At which pressure does the change in volume per atom of Ga3AlAs4 (P3m1) reach -1.62 %, within 0.20 %? This section answers the question with GFN1-xTB calculations in tblite. Keep in mind that the settings are fixed in advance. Only 1, 2, 3 and 4 GPa can be used.

The first run, at 2 GPa, gives -3.09 %. The value is below the target. With only one run, the direction is not yet known, so we try 1 GPa next, which gives -1.63 %. With this result close enough to -1.62 %, the search ends after two runs.